## Adjustment of the mean nearest-neighbour distance of SrTiO3 (Amm2) by variation of the strain along [100] under uniaxial stress

It is to be determined at which strain along [100] under uniaxial stress a mean nearest-neighbour distance of 2.0732 Å ± 0.0010 Å is obtained for SrTiO3 (Amm2). PBEsol calculations are run in VASP for this. Runs can be performed at the following settings only: -0.8, 0, +0.8 and +1.6 %.

The search is started at +0.8 %, where 2.0790 Å results. It is known that stretching a crystal usually moves its atoms apart. With the current value too high, the search was therefore moved to 0 %, which gave 2.0730 Å. With this, the target of 2.0732 Å is met within the tolerance, and the search is ended.